# Searching crystals that contain nickel for a wanted maximum atomic spin moment

Our task is to find, among 13 crystals that contain nickel, a crystal whose maximum atomic spin moment is 2.501 μB, within 0.090 μB. We use PBE in FLEUR and calculate one candidate after another.

Here is the density of states near the Fermi level for each candidate, as found in earlier calculations:

| candidate | structure | DOS within 0.2 eV of the Fermi level (states/eV per atom) |
|---|---|---|
| Ni3Ru | R-3m | 1.698 |
| ZnFeNiAu | Pmm2 | 0.896 |
| MnNiGe | P6_3/mmc | 0.707 |
| Fe2Ni | CdI2 type | 0.967 |
| MnAlNiSn | F-43m | 0.677 |
| Co4Ni3Cu | P-4m2 | 1.100 |
| CoNi2Pt | Pmmm | 1.240 |
| Fe2Ni5Pt | Pmmm | 0.786 |
| MnCoNi | P3m1 | 1.661 |
| FeCoNi | P3m1 | 1.224 |
| CrFeNi2 | P4mm | 1.030 |
| Ni5Pt | Pmmm | 1.629 |
| Fe2Co3Ni3 | P4mm | 0.790 |

Here is a helpful pattern from earlier results: among crystals that contain nickel, the maximum atomic spin moment mostly falls as the density of states near the Fermi level rises. So we let the density of states near the Fermi level guide our choice.

We start with Ni5Pt. Its maximum atomic spin moment comes out as 0.720 μB. To bring the value up, we go to a crystal with a lower density of states near the Fermi level: ZnFeNiAu, at 0.896 states/eV per atom. This gives 2.817 μB. A linear estimate based on the last two results points to a density of states near the Fermi level of about 1.006 states/eV per atom. We pick CrFeNi2, whose density of states near the Fermi level of 1.030 states/eV per atom is nearest among the remaining crystals, and get 2.215 μB. Following a straight line through the two latest results, we want a density of states near the Fermi level near 0.966 states/eV per atom. Fe2Ni, with 0.967 states/eV per atom, is the closest one left. It gives 2.551 μB. We have found our crystal, so the search is finished.